Among 9 crystals of space group P6_3/mmc, a maximum zone-centre phonon frequency without LO shift of 1162 cm⁻¹, within 20 cm⁻¹, is sought. Each candidate is calculated in turn with PBE in Quantum ESPRESSO.

The table gives the mean nearest-neighbour distance of every candidate from earlier calculations.

<table>
<tr><th>candidate</th><th>mean nearest-neighbour distance (Å)</th></tr>
<tr><td>NaNbS2</td><td>2.5886</td></tr>
<tr><td>LiNbS2</td><td>2.5168</td></tr>
<tr><td>AlAuO2</td><td>1.9914</td></tr>
<tr><td>WMoN2</td><td>2.1678</td></tr>
<tr><td>LiAlC</td><td>2.1965</td></tr>
<tr><td>AlAgO2</td><td>1.9885</td></tr>
<tr><td>AlCuO2</td><td>1.8938</td></tr>
<tr><td>LiBC</td><td>1.8457</td></tr>
<tr><td>RbF</td><td>2.7734</td></tr>
</table>

Among crystals of space group P6_3/mmc, those with a larger mean nearest-neighbour distance have mostly had a lower maximum zone-centre phonon frequency without LO shift in earlier results, and the search uses this. Starting with WMoN2 gives a maximum zone-centre phonon frequency without LO shift of 613 cm⁻¹. The result lies below the target, so LiBC is tried next, as its mean nearest-neighbour distance is smaller (1.8457 Å). It gives 1165 cm⁻¹. That is close enough to the target, and this crystal is the one looked for.